The 10 crystals of space group R3m considered here are calculated one at a time with PET-MAD-S 1.6 in UPET 0.3.1, until one gives an elastic constant C33 of 275.7 GPa within 8.0 GPa. Earlier calculations give the volume per atom of every candidate, as set out in the following table.

| candidate | volume per atom (Å³) |
|---|---|
| MgPbTeSe | 27.758 |
| GePb5C2 | 25.859 |
| AlInTeC | 22.547 |
| BeCd4Te5 | 32.624 |
| Mg2Cd2HgS5 | 24.456 |
| Zn5Cd2Te7 | 30.335 |
| In4AsP2N | 23.590 |
| MoSiC2 | 11.510 |
| Tl3SbTe3 | 37.238 |
| GaInBiAs | 30.163 |

For crystals of space group R3m, earlier calculations indicate that the elastic constant C33 is mostly lower where the volume per atom is larger. The selection of candidates follows this trend.

Starting with MgPbTeSe, one obtains 73.4 GPa.

The value lies below the target, so MoSiC2, whose volume per atom of 11.510 Å³ is smaller, is calculated next, giving 429.7 GPa.

The value lies above the target, so AlInTeC, whose volume per atom of 22.547 Å³ is larger, is calculated next, giving 75.9 GPa.

The search ended without a match. On the results so far and the rule that guided the search, the wanted crystal should have a volume per atom between 11.510 Å³ and 22.547 Å³, but none of the untried candidates falls within that range. The closest result was that of MoSiC2, at 429.7 GPa.